We want to find which of 13 crystals that contain zirconium has an elastic constant C11 of 171.2 GPa, within 10.0 GPa. We calculate the elastic constant C11 for one candidate at a time with PET-OMat-S in UPET. Earlier calculations supply the formation energy for all candidates, and I list them here.

```
candidate            formation energy (eV/atom)
Zr3CN (R3c)                               -1.10
Zr2Co2SbAs (R3m)                          -0.80
Zr2Si4Ge5C (P3m1)                          0.27
Zr10Pb7 (P-31m)                           -0.27
ZrTa2N3 (P-6)                             -1.35
ZrTaInC (P-6m2)                           -0.59
ZrHf3N4 (I4/mmm)                          -1.81
Zr5C2N3 (P-6m2)                           -0.92
ZrWS8 (P422)                              -0.53
ZrSi2N3 (P-3m1)                           -0.58
ZrTaCoSi2 (I-4m2)                         -0.48
Zr3W2Si3 (P6_3/mcm)                       -0.63
ZrPdSi2 (P4/mmm)                          -0.57
```

Earlier results show a trend for crystals that contain zirconium. When their formation energy is higher, their elastic constant C11 is mostly lower, so I let this guide the choice.

Our first calculation treats ZrSi2N3 and gives an elastic constant C11 of 440.6 GPa. Because the result is too high, we move to a higher formation energy and choose Zr2Si4Ge5C (0.27 eV/atom). Its result is 73.5 GPa. With the result below the target, we turn to a lower formation energy. The candidate Zr10Pb7 has a formation energy of -0.27 eV/atom and gives 169.4 GPa. This matches 171.2 GPa within the tolerance, so the search ends here after three runs.